I looked for a crystal with a Young's modulus of 131.2 GPa, within 6.0 GPa, among 13 crystals of space group R3m that contain oxygen, working through them one at a time with MACE-MPA-0 in MACE.

The following table gives the volume per atom of all the candidates, as found in earlier calculations.

```
candidate   volume per atom (Å³)
LuScO3                     13.26
CuAg3SO                    20.89
LaYCO                      17.15
Mg2Zn2CdO5                 13.17
RbLuSO                     20.99
InFeNiO4                   12.32
CsRbCl2O6                  21.03
TiBiO3                     13.12
CdCoO2                     14.42
Ca2Zn2CdO5                 15.59
Mg3Cu4O7                   11.94
LaInTeO                    27.05
Zn3Ga2O6                   11.60
```

The choice was guided by earlier results for crystals of space group R3m that contain oxygen, where those with a larger volume per atom mostly have a lower Young's modulus.

To begin with I took LaInTeO, which gave 51.6 GPa. That is too low, so next I took a crystal with a smaller volume per atom: CuAg3SO, whose volume per atom is 20.89 Å³. It gave 15.2 GPa. Contrary to the rule of thumb, CuAg3SO took the value further from the target, which shows that the volume per atom does not decide everything. The search went on nonetheless. To bring the value up, the next candidate needed a smaller volume per atom, so I took Zn3Ga2O6 (11.60 Å³), which gave 126.5 GPa. That matches 131.2 GPa, so this crystal is the one the search was after.